Biaxial strain in the (100) plane and the volume per atom of MgTiGeO5 (Amm2): locating a target value

Find the biaxial strain in the (100) plane for which the volume per atom of MgTiGeO5 (Amm2) equals 11.893 Å³, within 0.040 Å³. The calculations use PET-OMat-S and run in UPET. Calculations are available only at 0, +1.5, +3 and +4.5 %.

Start with 0 %. The calculation returns 11.415 Å³.

The value so far is too low. We know that stretching a crystal usually gives it more volume. So the next setting is +3 %, on the side this points to. It gives 11.871 Å³. The target of 11.893 Å³ is reached within the tolerance. The search ends after two runs.